Finding the pressure that sets the volume per atom of Sb (Pm-3m)

Goal: the pressure where Sb (Pm-3m)'s volume per atom comes to 29.07 Å³, within 0.05 Å³. Calculations are done with MACE-MPA-0 in MACE 0.3.16. We can run the calculation at 0, 0.5, 1 and 1.5 GPa only.

Start at 0.5 GPa. The result is 29.65 Å³. The result is too high. Recall that pressure lowers the volume per atom. We therefore try 1.5 GPa and get 29.06 Å³. This is within the tolerance. The search ends.